At which biaxial strain in the (001) plane does the volume per atom of TaWC2 (P4/mmm) reach 10.724 Å³, within 0.020 Å³? Calculations with PET-OMAD-S in UPET 0.3.1 answer this. The available settings are -1.5, -0.75, 0, +0.75 and +1.5 %, and no other values can be run.

We start at 0 %. The result is 10.606 Å³. It is known that stretching a crystal usually gives it more volume. Since the value so far is too low, this points the search toward +1.5 %, and that setting gives 10.849 Å³. A straight line through the last two runs reaches the target at about +0.73 %. The nearest available setting is +0.75 %, which gives 10.726 Å³. This is within the tolerance of the target, so the search ends here.